Which share of Te replaced by Se gives PdTe2 (CdI2 type) a lattice parameter c of 4.91 Å, within 0.01 Å? This is found by calculation, with PET-OMAD-S in UPET. The choice is restricted to 0, 37.5, 50, 87.5 and 100 %.

At 100 %, the first calculation gives 4.64 Å. The first run used the setting at one end of the range, and its value was too low. Only settings on one side remain, so 87.5 % is next. It gives 4.71 Å. Drawing a straight line through the last two results puts the target near 52 %. At 50 %, the nearest available, the value is 4.77 Å. Still short of the target, so the search continues in the same direction to 0 %, giving 4.91 Å. This lies close enough to the target of 4.91 Å, and the search stops after four runs.